The aim is to locate the biaxial strain in its plane for which WS2 (single layer) has a minimum direct gap of 2.02 eV, accurate to 0.01 eV, and GPAW 26.7.0 calculations at the PBEsol level serve this purpose. It should be kept in mind that the available settings are limited to -1, -0.5, 0, +0.5 and +1 %.

The first run, at +1 %, gives 1.80 eV. A value that is too low at the very end of the range leaves only the settings on one side to be tried, and the search accordingly moved to +0.5 %, where the result was 1.87 eV. The last two results, joined by a straight line, point to a setting of about -0.57 %. The nearest one, -0.5 %, gives 2.02 eV. Since this meets the target of 2.02 eV within the tolerance, the search ended here, having required three runs in all.